## Search among crystals of space group R3m for a target transverse speed of sound

Search over 13 crystals of space group R3m for a transverse speed of sound of 1.8 km/s, to within 0.1 km/s. Calculations: PBE in CP2K 2026.2, one crystal at a time. From previous calculations, the volume per atom of each candidate is as follows.

| candidate | volume per atom (Å³) |
|---|---|
| CsRbICl | 48.59 |
| SiGe2Pb | 27.50 |
| GaInSbAs | 30.28 |
| In2AsP | 28.24 |
| TaGaC2 | 13.64 |
| Al4AsP3 | 21.56 |
| Ge3C | 18.04 |
| Al2AsP | 22.25 |
| LiYTe2 | 37.43 |
| Ga2AsP | 22.45 |
| Li3NbTe3S | 33.87 |
| ZnCdTe2 | 33.04 |
| AlInSbP | 28.23 |

In earlier results for crystals of space group R3m, a lower transverse speed of sound was mostly found together with a larger volume per atom. This steers the choice.

The first crystal calculated is CsRbICl, giving 1.3 km/s.

The value is too low, so the next pick has a smaller volume per atom. LiYTe2, with 37.43 Å³, gives 0.9 km/s.

The result for LiYTe2 runs counter to the rule and away from the target, which shows the volume per atom is not all that matters. The search goes on. Result below target. Next candidate GaInSbAs, whose volume per atom of 30.28 Å³ is smaller. It gives 2.2 km/s.

A straight line through the last two results puts the target at a volume per atom of about 32.48 Å³. Nearest of those left is ZnCdTe2, at 33.04 Å³, and it gives 1.8 km/s.

Match found: this is the crystal that was looked for. Search closed.